For InSb (zinc blende), the mean nearest-neighbour distance is to be brought to 2.783 Å, within 0.003 Å, by varying the pressure. Calculations with PBEsol in Quantum ESPRESSO 7.5 supply the values. Runs can be performed at 0, 1, 2 and 3 GPa and at no other settings.

The first run, at 0 GPa, gives 2.821 Å. It is established that pressure usually brings the atoms closer together. With the value so far too high, the search continues at 1 GPa. The result is 2.800 Å.

A straight line through the last two runs reaches the target at about 1.8 GPa. The nearest available setting is 2 GPa, which gives 2.782 Å. The target was 2.783 Å. This result is within the tolerance, so no further run is needed.

All runs are collected in the following table, in chronological order.

| pressure (GPa) | mean nearest-neighbour distance (Å) |
|---|---|
| 0 | 2.821 |
| 1 | 2.800 |
| 2 | 2.782 |